This search fixes the pressure for which RbLaCuO3 (Imm2) reaches a lattice parameter a of 3.56 Å, give or take 0.01 Å. Calculations: PBEsol, VASP. We can run the calculations only at 0, 2, 4, 6 and 8 GPa.

First run at 0 GPa: 3.66 Å.

So far the value is too high, and pressure usually shortens the lattice parameters. This points to 4 GPa as the next setting. It gives 3.59 Å.

From the last two runs a straight line gives roughly 5.7 GPa. We take 6 GPa as the nearest setting. Result: 3.56 Å.

That lies close enough to 3.56 Å, and the search ends after three runs.

All runs so far appear here in order:

| pressure (GPa) | a (Å) |
|---|---|
| 0 | 3.66 |
| 4 | 3.59 |
| 6 | 3.56 |